To find a minimum direct gap of 2.68 eV, within 0.06 eV, among 8 crystals that contain tellurium, I ran PW91 calculations in FLEUR MaX-R8.1 for one candidate after another. The geometries used here come from an earlier relaxation with LDA.

The mean atomic mass is already known for all candidates:

| candidate | mean atomic mass (u) |
|---|---|
| Pb3TeSeS (P3m1) | 143.37 |
| Cd2TeSe (P3m1) | 107.85 |
| BaCuTeF (P4/nmm) | 86.87 |
| BaAgTeF (P4/nmm) | 97.95 |
| Cd4Te3Se (P-43m) | 113.93 |
| BaLiTeF (P4/nmm) | 72.72 |
| GeSnTe2 (Cm) | 111.63 |
| BaAuTeF (P4/nmm) | 120.22 |

Earlier results for crystals that contain tellurium show that those with a higher mean atomic mass mostly have a smaller minimum direct gap, and this is used to guide the choice of candidates.

Starting with BaAuTeF, the result is 0.66 eV.

Too low, so BaLiTeF was next, as its mean atomic mass of 72.72 u is lower. The result was 2.65 eV.

With this result, the crystal sought has been found, after two runs.